# Finding the strain along [111] under uniaxial stress that gives Y4MgZnS8 (F-43m) the wanted volume per atom

I need the strain along [111] under uniaxial stress at which Y4MgZnS8 (F-43m) has a volume per atom of 24.257 Å³, with a tolerance of 0.010 Å³. To find it I ran r2SCAN calculations in VASP at several settings. Only the following settings can be run: -0.75, 0, +0.75 and +1.5 %.

My first setting was 0 %, which gives 24.103 Å³.

Status: the value is too low. From physics, stretching a crystal usually gives it more volume. I therefore ran +1.5 % next, which returned 24.258 Å³. +1.5 % meets the target with 24.258 Å³, so the search ends after two runs.